I ask which of 14 crystals that contain oxygen has a mean nearest-neighbour distance of 2.55 Å, within 0.03 Å, and calculate the mean nearest-neighbour distance for one candidate at a time with SevenNet-l3i5 in SevenNet 0.13.0. I list the candidates with their mean atomic mass, which is known in advance.

\begin{tabular}{lr}
\hline
candidate & mean atomic mass (u) \\
\hline
Mg2TiGeO6 (R3) & 26.5 \\
MgZnSi2O6 (P2/m) & 24.2 \\
AlAuSb4O12 (P2/m) & 50.2 \\
Y2VGaO7 (Cm) & 37.3 \\
GeSnO4 (I-4) & 42.6 \\
Mg3ZnO4 (I4/mmm) & 25.3 \\
AlPO4 (I-4) & 20.3 \\
BaCeO2F2 (R3m) & 57.9 \\
BaSrLiReO6 (F-43m) & 51.4 \\
LaNb2InO7 (I-4m2) & 50.1 \\
La2SeO2 (P-3m1) & 77.8 \\
GaInCuO4 (R3m) & 44.6 \\
Ba6GaBiO2 (P4/mmm) & 113.5 \\
LaTaPb2O6 (Amm2) & 83.0 \\
\hline
\end{tabular}

Earlier results for crystals that contain oxygen show that those with a higher mean atomic mass mostly have a larger mean nearest-neighbour distance, and I use this to guide the choice. I start with BaSrLiReO6 and obtain 2.12 Å. The value falls short of the target. Next comes La2SeO2, with a higher mean atomic mass of 77.8 u, and it gives 2.56 Å. With this result the crystal matches the target, and I stop.